**Selecting from crystals that contain sulfur by Debye temperature**

Which of the 11 crystals that contain sulfur reaches a Debye temperature of 258.5 K, within 4.0 K? To answer this, PET-OMat-S+D3(BJ) calculations in UPET 0.3.1 are run for one candidate at a time.

Each candidate's mean atomic mass, known beforehand, appears in the table below.

```
candidate	structure	mean atomic mass (u)
Zn3CdTe2SeS	P3m1	84.3
CdHg2S3	Cmc2_1	101.6
Na4SeS5	Cm	33.1
GaInS3	Cc	56.1
Ca6SeS5	P-62m	40.0
ZnCd4HgSe5S	P1	95.2
Zn3Cd3Te4S2	Pm	92.3
Cd3HgTe3S	R3m	119.1
Li2CdSnS4	I-42m	46.7
K2S	antifluorite	36.8
CdS	wurtzite	72.2
```

The choice draws on earlier results for crystals that contain sulfur: those with a higher mean atomic mass mostly show a lower Debye temperature.

First in line is Zn3CdTe2SeS, whose Debye temperature is 199.1 K. The value lies below the target, so the search turns to a lower mean atomic mass and takes GaInS3, at 56.1 u. This gives 251.8 K. Linear estimation from the last two results suggests a mean atomic mass of about 52.5 u. With 46.7 u, Li2CdSnS4 is the nearest candidate left. It yields 256.6 K. That value lies close enough to 258.5 K, and this crystal ends the search after three runs.